For 13 films that contain tantalum, the aim is to find one with a density of states near the Fermi level of 0.741 states/eV per atom (tolerance 0.020 states/eV per atom). The density of states near the Fermi level was obtained one candidate at a time, using PBEsol in the unnamed code.

Values of mean nearest-neighbour distance known from earlier calculations are listed below for each candidate:

```
candidate            crystal structure                     film  mean nearest-neighbour distance (Å)
ZrTa4C5(100)                      C2/m                    9.1 Å                                 2.11
TaMo2(100)                        Fmmm                    9.5 Å                                 2.63
TaNbN(11-20)                      P3m1                    6.2 Å                                 2.07
TaW6(001)                         C2/m                   21.1 Å                                 2.69
Ta2CN(100)                        Imm2                    7.4 Å                                 2.12
Ti2Ta2NbSi2Ge2(001)                  –  13 Å, Ti at the surface                                 2.60
Hf2TaSi2(100)                   P4/mbm                   10.2 Å                                 2.57
TaMoO4(100)                       Cmmm                   10.4 Å                                 1.96
Ta10NiRuW8(110)                      –   9 Å, Ni at the surface                                 2.67
Ta2AlC(10-10)                 P6_3/mmc                   13.3 Å                                 2.30
TiTaWC3(11-20)                    P3m1                    9.2 Å                                 2.09
TaW2Si6(100)                      C2/m                    7.9 Å                                 2.55
TaMoCN(11-20)                    P-6m2                    9.0 Å                                 2.05
```

For films that contain tantalum, earlier results show that a larger mean nearest-neighbour distance mostly goes with a higher density of states near the Fermi level. This was used to guide the choice.

For Ta2AlC(10-10), taken as the first candidate, 0.468 states/eV per atom is obtained.

This is too low, so a crystal with a larger mean nearest-neighbour distance is taken next: Ta10NiRuW8(110), with a mean nearest-neighbour distance of 2.67 Å. It gives 0.821 states/eV per atom.

A linear estimate from the last two results places the target near a mean nearest-neighbour distance of 2.59 Å. The closest remaining candidate is Ti2Ta2NbSi2Ge2(001), at 2.60 Å, which gives 0.950 states/eV per atom.

The result for Ti2Ta2NbSi2Ge2(001) moved away from the target, against the rule of thumb, so mean nearest-neighbour distance is evidently not all that matters. The search is continued. To bring the result down, TaW2Si6(100) was tried, having a smaller mean nearest-neighbour distance of 2.55 Å. It gives 0.563 states/eV per atom.

From a straight line through the two most recent results, a mean nearest-neighbour distance of about 2.57 Å is expected to meet the target. Hf2TaSi2(100), with 2.57 Å, is nearest among those left and yields 0.749 states/eV per atom.

The search therefore stops here, since this is the crystal that was sought.